# Matching a wanted density within crystals of four elements

Which of 17 crystals of four elements has a density of 11.6 g/cm³, within 0.2 g/cm³? The density is computed one candidate at a time with PBE in Quantum ESPRESSO 7.5. Each candidate's mean atomic mass is known in advance:

| candidate | structure | mean atomic mass (u) |
|---|---|---|
| RbNaTiF6 | F-43m | 30.0 |
| ZnFeNiAg | Pmm2 | 71.9 |
| Co6PdPtSi8 | R3 | 55.0 |
| NaLiNbO2 | P3m1 | 31.0 |
| Ba3SrI4F4 | I4mm | 90.3 |
| Y2GaInN4 | I-4m2 | 52.3 |
| RbLaHf2O6 | P4/mmm | 67.7 |
| HfTa3Si2Ge2 | Pm | 115.3 |
| Cu2H2SO | Pm | 29.5 |
| La2LuYO6 | P3m1 | 63.8 |
| CrMoCN | R3m | 43.5 |
| AlInSbN | Cm | 69.4 |
| Sr2NbAlO6 | P4/mmm | 39.1 |
| TaNb2CN2 | Pm | 67.8 |
| AgMo2BiO8 | I-4 | 53.1 |
| Sr2ZrHfO6 | Pmm2 | 54.1 |
| Ba2YTaO6 | Fm-3m | 64.1 |

Among crystals of four elements, those with a higher mean atomic mass have mostly had a higher density in earlier results. That guides which candidate to try. First candidate CrMoCN, result 7.5 g/cm³. Fell short. Next, Ba3SrI4F4, whose mean atomic mass is higher at 90.3 u, gives 4.8 g/cm³. That went against the rule of thumb: Ba3SrI4F4 is further from the target, so more than the mean atomic mass matters. As the value fell short of the target, HfTa3Si2Ge2, whose mean atomic mass is higher at 115.3 u, was calculated next and gave 11.6 g/cm³. So this one matches 11.6 g/cm³, and the search ends here.